This search looks for the shear strain between [100] and [010] that brings the mean nearest-neighbour distance of Fe4Co3Ni (Cmmm) to 2.432 Å within 0.002 Å. All runs use EAM in LAMMPS. For now, the runs are limited to the settings 0, +1.5, +3 and +4.5 %.

A first run at 0 % comes out at 2.456 Å. Starting from an end setting gave a result that is too high. The search therefore proceeds in the one direction left open, to +1.5 %, where the result is 2.444 Å. Using a straight line through the two latest results gives about +3.0 %, and the run at +3 %, the nearest setting, gives 2.432 Å. The search is complete after three runs, since the value meets the tolerance.

Below, the runs described in this report are given in the order in which they were performed.

\begin{tabular}{lr}
\hline
strain (\%) & mean nearest-neighbour distance (Å) \\
\hline
0 & 2.456 \\
1.5 & 2.444 \\
3 & 2.432 \\
\hline
\end{tabular}